Finding the biaxial strain in the (001) plane that gives Si (Ia-3) the wanted volume per atom

The aim here is to find the biaxial strain in the (001) plane at which Si (Ia-3) has a volume per atom of 19.291 Å³, within 0.060 Å³. The calculations use PBE in Quantum ESPRESSO. The available runs cover -1.5, 0, +1.5 and +3 %, and nothing in between or beyond.

Starting at 0 %, we get 18.471 Å³.

So far the result is too low. We know that stretching a crystal usually gives it more volume, so the search moves to +3 %. That run gives 19.300 Å³.

That result is within the tolerance, which ends the search.

By interpolation between runs, the setting for exactly 19.291 Å³ is about +2.97 %.